The band gap of YBe2N2Cl (P-6m2) as a function of biaxial strain in the (0001) plane

We seek the biaxial strain in the (0001) plane for which the calculated band gap of YBe2N2Cl (P-6m2) equals 2.19 eV within 0.03 eV. All runs use HSE06@PBE in GPAW. The crystal structures were relaxed beforehand with PBE. Calculations are available only at the following settings: -1.6, -0.8, 0, +0.8 and +1.6 %.

The search starts at 0 %. The result there is 2.36 eV. The target is lower than this. A second run, at +1.6 %, is needed to see in which direction to proceed, and it gives 2.64 eV. A straight line through the last two runs reaches the target at about −0.97 %. The nearest available setting is −0.8 %, which gives 2.20 eV. Since this value is within the tolerance, no further run is needed. In total, the search took three runs.

For reference, the runs described so far are listed below in chronological order.

```
strain (%)  band gap (eV)
0                    2.36
1.6                  2.64
−0.8                 2.20
```